### Searching among crystals of space group Pmm2 for a chosen Debye temperature

The search here runs through 14 crystals of space group Pmm2, looking for a Debye temperature of 500.2 K within 10.0 K. Each candidate is calculated in turn with PET-OMAD-S, using UPET 0.3.1. Earlier calculations already give the mean nearest-neighbour distance of each candidate, as the table shows.

```
candidate     mean nearest-neighbour distance (Å)
AlGa2InSb4                                  2.677
AlGa2InSbAs3                                2.508
In3AgSbAsSe2                                2.649
MgZn5Se6                                    2.449
AlGaBiAs                                    2.554
Al2Ga2SbAs3                                 2.483
ZrTiTa2N4                                   2.169
Ta5MoN6                                     2.201
HfTa2MoC4                                   2.203
Ti3VSi8                                     2.474
Ta2SiGe                                     2.659
GaInSbN                                     2.208
ZrTa3Si4                                    2.639
ScAgTeS                                     2.549
```

Among crystals of space group Pmm2, a larger mean nearest-neighbour distance has mostly gone together with a lower Debye temperature in earlier results, and that pattern guides the search.

The first candidate is ScAgTeS, and its Debye temperature comes out as 269.4 K. Below the target, then. Next in line is GaInSbN, chosen for its smaller mean nearest-neighbour distance of 2.208 Å, and it gives 202.1 K. The rule of thumb fails for GaInSbN, whose result moves away from the target. Something besides mean nearest-neighbour distance matters, so more candidates follow. To bring the value up, a crystal with a smaller mean nearest-neighbour distance is chosen: ZrTiTa2N4, at 2.169 Å. It gives 565.2 K. A linear estimate aims at a mean nearest-neighbour distance of about 2.176 Å, and Ta5MoN6, at 2.201 Å, is the nearest candidate remaining. It gives 560.1 K. Too high, then. Next is HfTa2MoC4, whose mean nearest-neighbour distance of 2.203 Å is larger, and it yields 505.9 K. That matches the target of 500.2 K, so this crystal is the one sought.